This search looks among 8 crystals of two elements for a mean nearest-neighbour distance of 2.0807 Å within 0.0200 Å. Each candidate is calculated in turn with PBEsol0 in VASP.

For all candidates the mean atomic mass is known in advance, as the table shows.

| candidate | structure | mean atomic mass (u) |
|---|---|---|
| MgS | zinc blende | 28 |
| BAs | zinc blende | 43 |
| PbF2 | fluorite | 82 |
| Li2O | antifluorite | 10 |
| ZnO | rock salt | 41 |
| CdS | zinc blende | 72 |
| MgO | rock salt | 20 |
| Ag2O | antifluorite | 77 |

In earlier results for crystals of two elements, mean atomic mass and mean nearest-neighbour distance mostly rise together: a higher mean atomic mass goes with a larger mean nearest-neighbour distance. This guides the choice.

1. A first calculation on MgS yields 2.4357 Å.
2. Since the result is above the target, Li2O is chosen next for its lower mean atomic mass of 10 u. Its result is 1.9664 Å.
3. Joining the last two results by a straight line gives a mean atomic mass of about 14 u. MgO, with 20 u, is nearest among those left and yields 2.0865 Å.

Here the result is within the tolerance around the target 2.0807 Å, so this is the crystal sought.